Locating a desired density among crystals that contain oxygen

Among 11 crystals that contain oxygen, one with a density of 3.2 g/cm³, within 0.2 g/cm³, was sought by calculating candidates in sequence with the unnamed code and HSE06. Below, each candidate is listed with its mean atomic mass, which is already known.

| candidate | mean atomic mass (u) |
|---|---|
| InBi2BrO4 (P4/mmm) | 84.6 |
| NiCuO2 (P-4m2) | 38.6 |
| ScTaO4 (P2/c) | 48.3 |
| MgGeO3 (Cmcm) | 29.0 |
| GdGaO3 (C2/m) | 55.0 |
| La2MnZnO6 (R-3) | 49.4 |
| Mg2NiO3 (Immm) | 25.9 |
| Ba3Lu2O6 (I4/mmm) | 78.0 |
| Li2O (Pnma) | 10.0 |
| CdO2 (Pa-3) | 48.1 |
| Al4CN2O (I-42m) | 20.5 |

The choice was guided by earlier results for crystals that contain oxygen, in which a higher mean atomic mass mostly came with a higher density.

I began with Ba3Lu2O6, which gave 7.2 g/cm³. The value was too high. MgGeO3 has a lower mean atomic mass (29.0 u) and gave 5.3 g/cm³. As the result was above the target, the next candidate needed a lower mean atomic mass. Li2O, with 10.0 u, gave 2.2 g/cm³. From the last two results, a linear estimate pointed to a mean atomic mass of about 16.1 u. Among the remaining candidates, Al4CN2O was closest, with 20.5 u, and its result was 3.2 g/cm³. That places the crystal within the tolerance, and the search among the candidates ended there.